Among 11 crystals that contain gallium, a crystal with a maximum zone-centre phonon frequency without LO shift of 334.8 cm⁻¹, to within 10.0 cm⁻¹, was sought. Candidates were calculated one after another with PBEsol, using the unnamed code.

The following table records the bulk modulus of the candidates, taken from calculations made earlier.

| candidate | structure | bulk modulus (GPa) |
|---|---|---|
| GaInBiAs | R3m | 47.6 |
| AlGaPN | Pmm2 | 121.5 |
| Al2Ga4Sb3As3 | P3m1 | 59.7 |
| AlGaRu2 | P4/mmm | 225.0 |
| GaIn3Te4 | Cmmm | 49.0 |
| GaIn3BiAs3 | Amm2 | 49.3 |
| Mg2GaAgS4 | I-42m | 63.8 |
| Al2Ga4P3N3 | P3m1 | 116.5 |
| Al3Ga2InP6 | Pm | 82.2 |
| MnGaNi2 | Heusler | 182.6 |
| AlGaIn4P6 | P3m1 | 71.5 |

Among crystals that contain gallium, a higher bulk modulus had been found mostly to go with a higher maximum zone-centre phonon frequency without LO shift in earlier results. The search made use of this trend. Starting with AlGaIn4P6, the calculation gave 432.0 cm⁻¹. The value lay above the target, so the search moved to a lower bulk modulus. For GaInBiAs, with 47.6 GPa, the calculation gave 234.1 cm⁻¹. By a linear estimate from the two latest results, the target corresponds to a bulk modulus of about 59.8 GPa. The closest remaining candidate, Al2Ga4Sb3As3 at 59.7 GPa, yielded 328.3 cm⁻¹. This result identified the crystal that had been sought, after three runs.